### Searching crystals of space group C2/m for a chosen effective hole mass

The task: find, among 11 crystals of space group C2/m, a crystal whose effective hole mass equals 0.615 mₑ to within 0.040 mₑ. PBEsol calculations in SIESTA 5.4.2 handle one candidate at a time. For each candidate, the table gives the minimum direct gap known from earlier calculations.

```
candidate   minimum direct gap (eV)
CsRbLi4Cl6                      5.3
Al3BN4                          3.2
YSc6InN8                        0.3
Sc6AlInN8                       0.5
Mg2ZnO3                         3.3
HfAg2PbS4                       0.4
GaAl3N4                         2.9
Sc4AlInN6                       1.6
Al3InN4                         2.1
La2ScAlO6                       4.0
BaMg2Hg3O6                      2.1
```

Earlier results on crystals of space group C2/m guide the search. In that group, crystals whose minimum direct gap is larger mostly have a larger effective hole mass.

The search begins with Sc6AlInN8 and obtains 0.352 mₑ. Too low, so we turn to a larger minimum direct gap and pick Sc4AlInN6 (1.6 eV). The result is 0.473 mₑ. Fitting a straight line to the last two results places the target at a minimum direct gap of about 2.9 eV. GaAl3N4, at 2.9 eV, is the closest of those left, and its result is 0.657 mₑ. Since the value is too high, we choose Al3InN4, with a smaller minimum direct gap of 2.1 eV, and obtain 0.623 mₑ. That matches the target 0.615 mₑ within the tolerance, and the search stops at this crystal after four runs.